**Search over thickness of a film with (110) faces for the mean nearest-neighbour distance of VCoSi (half-Heusler)**

This search looks for the thickness of a film with (110) faces at which the mean nearest-neighbour distance of VCoSi (half-Heusler) comes to 2.27 Å, to within 0.01 Å. r2SCAN calculations, run in the unnamed plane-wave code. Only 3.8, 7.7, 11.5 and 15.3 Å are open for calculation.

Run 1: 7.7 Å, result 2.25 Å. The value is below target. To find the direction, a second run at 11.5 Å gives 2.27 Å. This result is close enough to 2.27 Å, and the search ends.